The task here is to find the biaxial strain in the (0001) plane at which the volume per atom of WS2 (P6_3/mmc) comes to 18.11 Å³, within 0.05 Å³. We answer it by calculation with GFN1-xTB in tblite 0.8.0. Calculations are available only at the following settings: 0, +1.2, +2.4 and +3.6 %.

At 0 %, the starting point, the result is 17.08 Å³. It helps here to recall that stretching a crystal usually gives it more volume. The value obtained so far is too low, so the next run uses +2.4 %, on the side this indicates, and yields 17.75 Å³. The last two runs, joined by a straight line, point to roughly +3.7 %. At +3.6 %, the nearest available setting, the result is 18.09 Å³. That is within the tolerance, and the search stops here.

Taken together, the runs just described form the sequence shown in the table below.

```
strain (%)  volume per atom (Å³)
0                          17.08
2.4                        17.75
3.6                        18.09
```